**Data for FeCo3Ni3Pt (Pmm2): transverse strain against strain along [010] under uniaxial stress**

At which strain along [010] under uniaxial stress does the transverse strain of FeCo3Ni3Pt (Pmm2) reach −0.630 %, within 0.070 %? This is determined by calculations with EAM in LAMMPS 22 Jul 2025. No settings other than -2.4, -1.2, +1.2 and +2.4 % were considered in the calculations.

At +1.2 %, the first run yields −0.306 %.

The next run used +2.4 %, which gave −0.585 %. This setting was chosen on the side indicated by physics, since a crystal that is stretched in one direction usually shrinks across it and the preceding value was too high. This value lies within the tolerance, so the search was concluded after two runs.